Finding the biaxial strain in the (100) plane that gives WMoS4 (C2/m) a set mean nearest-neighbour distance

Goal: a mean nearest-neighbour distance of 2.4042 Å ± 0.0006 Å for WMoS4 (C2/m), by varying the biaxial strain in the (100) plane. Calculations: MACE-MPA-0+D3(BJ), MACE. Runs are possible only at -1, -0.5, 0, +0.5 and +1 %.

At −1 %: 2.3980 Å.

Stretching a crystal usually moves its atoms apart. With the value too low, the search moves to 0 %, which gives 2.4043 Å.

This matches 2.4042 Å within the tolerance. The search ends after two runs.